**The pressure at which TiNbGe4 (F222) reaches a given density of states near the Fermi level**

Goal: the pressure where TiNbGe4 (F222)'s density of states near the Fermi level comes to 0.339 states/eV per atom, within 0.004 states/eV per atom. Calculations are done with PBE in CP2K 2026.2. The choice of setting is limited to 0, 5, 10 and 20 GPa.

First run: 10 GPa. Result: 0.318 states/eV per atom. Too low, and one run gives no direction. A second run follows at 0 GPa. It gives 0.363 states/eV per atom. From the last two runs, a straight line puts the target at about 5.3 GPa. The nearest setting is 5 GPa. There we get 0.339 states/eV per atom. That is close enough. The search took three runs.